# The pressure at which Al2PN (P3m1) reaches the mean nearest-neighbour distance I was after

Using PBEsol in VASP, I looked for the pressure at which the mean nearest-neighbour distance of Al2PN (P3m1) equals 2.0021 Å to within 0.0020 Å. The settings available to me were limited to 0, 2.5, 5 and 7.5 GPa.

I began with 0 GPa, which gives 2.0250 Å. So far the value was too high. It is well established that pressure usually brings the atoms closer together, so the next setting to try was 2.5 GPa, and it gave 2.0136 Å. Fitting a straight line to the last two runs points to about 5.0 GPa. The nearest setting, 5 GPa, gives 2.0031 Å. That is close enough to the target of 2.0021 Å, so the search ends after three runs.